Calculations with PBE, performed in CP2K 2026.2, are used to locate the thickness of a film with (001) faces at which TiSi2 (Cmcm) has a density of states near the Fermi level of 0.459 states/eV per atom, within 0.010 states/eV per atom. The crystal structures used here had previously been relaxed with PBEsol. Within this study, a crystal can be computed at 5.3, 7.1, 8.9 and 10.7 Å only.

An initial run is made at 8.9 Å, and it gives 0.343 states/eV per atom. The value falls short of the target. Since one point alone gives no direction, a further run follows at 7.1 Å, yielding 0.457 states/eV per atom. The value is acceptably close to 0.459 states/eV per atom, and no further runs are required.